Out of 9 crystals of space group R3m that contain hydrogen, we wanted the one whose formation energy is -0.733 eV/atom, give or take 0.030 eV/atom. Each candidate was calculated in turn with PBEsol, using VASP. Previous calculations provide the mean nearest-neighbour distance of all candidates, as follows:

```
candidate  mean nearest-neighbour distance (Å)
SrAsH                                    1.954
SrSbH                                    2.139
SrPH                                     1.860
ScH3C3O6                                 1.266
YGe3H3O6                                 1.422
BaPH                                     1.909
BaAsH                                    2.001
ScGe3H3O6                                1.414
InGe3H3O6                                1.418
```

Among crystals of space group R3m that contain hydrogen, a larger mean nearest-neighbour distance has mostly gone with a higher formation energy in earlier results. I used that to guide the choice. I started with YGe3H3O6, which gives -1.465 eV/atom. Too low, so the next choice is a crystal whose mean nearest-neighbour distance is larger. That is SrSbH, at 2.139 Å, and it comes out at -0.557 eV/atom. Drawing a straight line through the last two points, the target should lie near a mean nearest-neighbour distance of 2.000 Å. The closest remaining candidate is BaAsH at 2.001 Å, which gives -0.748 eV/atom. This is close enough to the target of -0.733 eV/atom, so the search ends here, after three runs.